Al2AuBi2 (C2/c): setting the uniaxial stress through the choice of strain along [001] under uniaxial stress

The aim was a uniaxial stress of 0.16 GPa for Al2AuBi2 (C2/c), to within 0.03 GPa, by adjusting the strain along [001] under uniaxial stress. The calculations used MACE-MPA-0 in MACE 0.3.16. It should be said that the calculations are restricted to -1, -0.5, +0.5 and +1 %.

At +1 %, the calculation gives 0.30 GPa.

Because more stretching needs more tensile stress, and the current value is too high, the appropriate next step is +0.5 %. The run there gives 0.15 GPa. The result is within the tolerance, which ends the search after two runs.